### Finding the pressure that gives SrYIr4C4 (F222) a chosen change in volume per atom

At which pressure does the change in volume per atom of SrYIr4C4 (F222) come to -2.66 %, within 0.10 %? We answer this with PBEsol calculations in VASP. The available settings are 2, 4, 6 and 8 GPa. No others can be used.

A run at 4 GPa comes first. It returns -1.82 %. This is too high. One run does not show which way to go. A second run at 8 GPa gives -3.47 %. The linear estimate from the last two runs is about 6.0 GPa. We run the nearest setting, 6 GPa. The result is -2.66 %. This is close enough. The search is complete after three runs.